Screening crystals that contain cobalt for a target longitudinal speed of sound

Among 13 crystals that contain cobalt, one with a longitudinal speed of sound of 4.48 km/s within 0.06 km/s is sought. SevenNet-0 calculations in SevenNet, one candidate at a time.

Known mean nearest-neighbour distances of the candidates, taken from earlier calculations, are listed below.

| candidate | mean nearest-neighbour distance (Å) |
|---|---|
| Co2PtSi6 (P-3m1) | 2.304 |
| Co3Ni4Ag (P2/m) | 2.469 |
| CoW (R-3m) | 2.609 |
| TaAlCoNi (P4mm) | 2.498 |
| MgCo3O4 (Cm) | 1.988 |
| FeCoPtRh (Pmmm) | 2.622 |
| CoNiRu2Si4 (Cmmm) | 2.485 |
| MgCo2O3 (Imm2) | 1.985 |
| Al2Co (CdI2 type) | 2.438 |
| Zn2Co3Ni3C2 (R-3m) | 2.027 |
| CoPt3Si4 (P2_1/m) | 2.381 |
| CoPdPt6Si8 (Pm) | 2.410 |
| Fe3Co2Ni7 (P-4m2) | 2.481 |

For crystals that contain cobalt, earlier results link a larger mean nearest-neighbour distance mostly to a lower longitudinal speed of sound. The choice of candidates follows this. First candidate: CoPdPt6Si8, 4.33 km/s. Below the target, so a smaller mean nearest-neighbour distance is tried next. CoPt3Si4, at 2.381 Å, gives 4.46 km/s. Match found after two runs: this crystal meets 4.48 km/s within tolerance.